Search among films that contain germanium for a given electron affinity

One candidate at a time, PBE calculations in VASP give the electron affinity of 8 films that contain germanium, until one reaches 4.00 eV within 0.03 eV. Each candidate's band gap, as obtained in earlier calculations, is given in the table.

```
candidate      crystal structure             film  band gap (eV)
GePbSe2(110)              P4/mmm            6.0 Å           1.00
Si2GeC(100)               Pmn2_1            3.4 Å           0.80
Ge5Sn(110)                  C2/m  7.9 Å, H-capped           1.28
Mg2Ge(111)          antifluorite            7.4 Å           0.69
BaGeF6(11-20)               R-3m            7.5 Å           5.74
Ge2Sn(11-20)               P-3m1  8.6 Å, H-capped           0.67
Cu2GeS3(010)                  Cc           17.0 Å           0.34
MgGeN2(010)               Pna2_1           10.0 Å           2.06
```

In films that contain germanium, earlier results link a larger band gap mostly to a smaller electron affinity. This trend guides which candidate comes next. We start with BaGeF6(11-20), which gives 3.36 eV. This is too low, so a crystal with a smaller band gap is next: MgGeN2(010), at 2.06 eV. It gives 3.42 eV. The result is too low. Next is Ge2Sn(11-20), whose band gap is smaller (0.67 eV), giving 3.88 eV. The value is below the target. A candidate with a smaller band gap, Cu2GeS3(010) at 0.34 eV, gives 4.70 eV. Of the values computed in four runs, the one for Ge2Sn(11-20) (3.88 eV) came closest. By those results and the search rule, the wanted crystal should have a band gap between 0.34 eV and 0.67 eV. No untried candidate falls there, so the search ends without a result.